### Screening crystals that contain arsenic for a given elastic constant C12

Here is how I searched 13 crystals that contain arsenic for an elastic constant C12 of 74.5 GPa, to within 2.0 GPa. Each candidate was calculated separately with PBE+D3 in CP2K 2026.2.

For each candidate, the mean nearest-neighbour distance is known from calculations done before:

```
candidate     structure  mean nearest-neighbour distance (Å)
AlBAsN            P-6m2                                 1.88
AlAs        zinc blende                                 2.47
AlBSbAs             R3m                                 2.25
LaAs          rock salt                                 3.08
Al2SbAs            P3m1                                 2.53
AlGa2As2P         I-4m2                                 2.43
GaInAsN            P3m1                                 2.16
Ca4BiAs            I4mm                                 3.09
AlTlAsP            P3m1                                 2.51
GaBSbAs             R3m                                 2.24
Ga3In2As4P          R3m                                 2.48
Ag2PbAsI           P3m1                                 2.76
AlIn2AsP2          P3m1                                 2.49
```

I chose with one rule in mind: for crystals that contain arsenic, earlier results show the mean nearest-neighbour distance and the elastic constant C12 mostly move in opposite directions, so a larger mean nearest-neighbour distance points to a lower elastic constant C12.

For Ca4BiAs, my first calculation, I got 16.5 GPa. Too low. Next I took AlGa2As2P, whose mean nearest-neighbour distance is smaller (2.43 Å), and got 24.0 GPa. As the last result was too low, the search moved to a smaller mean nearest-neighbour distance and took AlBAsN (1.88 Å), giving 132.9 GPa. Joining the last two results with a straight line, I expected the target at a mean nearest-neighbour distance of roughly 2.17 Å. So I took GaInAsN (2.16 Å) and got 74.1 GPa. That makes this the crystal I was after, matching 74.5 GPa closely enough.